This search runs through 11 crystals of space group C2/m, one calculation at a time, until one has a band gap of 1.781 eV, within 0.200 eV. All calculations use mBJ in VASP 6.6.1. The crystal structures used here had been relaxed beforehand with a different method, r2SCAN.

We already know the mean atomic mass of all candidates. The table lists it.

| candidate | mean atomic mass (u) |
|---|---|
| Ga2O3 | 37 |
| Ti3SnO8 | 33 |
| La2Si2O7 | 41 |
| GeSn4PbTe6 | 127 |
| Zn2GePb2O8 | 57 |
| GaInCu2O4 | 47 |
| Al2O3 | 20 |
| NaLiY2S4 | 42 |
| Mg2Zn2SiGeS8 | 38 |
| Ge3PbO8 | 46 |
| In2O3 | 56 |

Previous results for crystals of space group C2/m point to a pattern. Those with a higher mean atomic mass tend to have a smaller band gap, and this pattern steers the search.

1. Starting with GeSn4PbTe6, we find a band gap of 0.470 eV.
2. To bring the value up toward the target, we take In2O3, with a lower mean atomic mass of 56 u. Its result is 2.878 eV.
3. The result is above the target. Turning to a crystal with a higher mean atomic mass, we pick Zn2GePb2O8 (57 u) and get 1.884 eV.

This is close enough to the target of 1.781 eV, so this crystal is the one the search was looking for, found after three runs.